# Which value of the share of Si replaced by Sn gives SiO2 (P6_322) the wanted density

Using r2SCAN-L in VASP 6.6.1, we searched for the share of Si replaced by Sn at which SiO2 (P6_322) has a density of 3.5 g/cm³, within 0.1 g/cm³. Only 0, 25, 50, 75 and 100 % are available as settings for the runs.

We started at 50 %. This gives 3.1 g/cm³.
The value is too low, and one run does not show which way to go. A run at 75 % gives 3.3 g/cm³.
The step was in the right direction but too short. A run at 100 % gives 3.5 g/cm³.
The search stops here, since the result matches 3.5 g/cm³ within the tolerance.